### Tuning the in-plane stress of MoS2 (P6_3/mmc) by biaxial strain in the (0001) plane

Target: an in-plane stress of 2.48 GPa for MoS2 (P6_3/mmc), with a tolerance of 0.60 GPa. The setting to vary is the biaxial strain in the (0001) plane, and the calculations use LDA in VASP 6.6.1. We can only run the calculations at -2, -1, +1 and +2 %.

The first run, at -2 %, gives -6.40 GPa. Because more stretching needs more tensile stress and the current value is too low, the next setting to try is +1 %. This yields 2.88 GPa. That meets the target: at +1 % the value is 2.88 GPa. This took two runs. If exactly 2.48 GPa were needed, interpolation between the runs points to about +0.87 %.